TaNbC (P2/m): density controlled by biaxial strain in the (001) plane

At what biaxial strain in the (001) plane does TaNbC (P2/m) have a density of 11.28 g/cm³, within 0.01 g/cm³? Calculations with PET-OMat-S in UPET 0.3.1 answer this. Calculations are available only at the following settings: -1, -0.5, 0, +0.5 and +1 %.

The first run, at 0 %, gives 11.20 g/cm³. It is known that stretching a crystal usually lowers its density. With the current value too low, the next run uses -1 % and yields 11.34 g/cm³. The last two runs, joined by a straight line, point to roughly -0.57 %. -0.5 % is the closest setting available and yields 11.27 g/cm³. That result meets the target of 11.28 g/cm³ within the tolerance, so no further runs are needed.